**Which of the crystals of space group Amm2 has the wanted band gap**

Which of 11 crystals of space group Amm2 has a band gap of 3.468 eV, within 0.100 eV? We calculated the band gap one candidate at a time with r2SCAN+rVV10 in VASP 6.6.1. The geometries used here come from earlier relaxations with PBE.

The table gives the known mean atomic mass of every candidate.

<table>
<tr><th>candidate</th><th>mean atomic mass (u)</th></tr>
<tr><td>Ba3Mg2Hf3As10</td><td>96.96</td></tr>
<tr><td>Ba3Mg2Hf3Sb10</td><td>122.98</td></tr>
<tr><td>MgCd3S4</td><td>61.22</td></tr>
<tr><td>Ba3Mg2Hf3Bi10</td><td>171.44</td></tr>
<tr><td>TaNbSi2</td><td>82.51</td></tr>
<tr><td>ZrTiGe2O6</td><td>38.03</td></tr>
<tr><td>Ca2ZrTiO6</td><td>31.52</td></tr>
<tr><td>Cs4Ag2BiSb</td><td>134.76</td></tr>
<tr><td>NaLuTi2O6</td><td>38.97</td></tr>
<tr><td>Zn2Be</td><td>46.59</td></tr>
<tr><td>PbTiO3</td><td>60.61</td></tr>
</table>

In earlier results for crystals of space group Amm2, the band gap was mostly smaller where the mean atomic mass was higher. The search uses this as a guide.

Starting with Ba3Mg2Hf3As10, we obtain 0.000 eV. This is too low, so we turned to a crystal with a lower mean atomic mass: Ca2ZrTiO6, whose mean atomic mass is 31.52 u, gives 3.429 eV. That is close enough to the target, 3.468 eV, and the search ends with this crystal after two runs.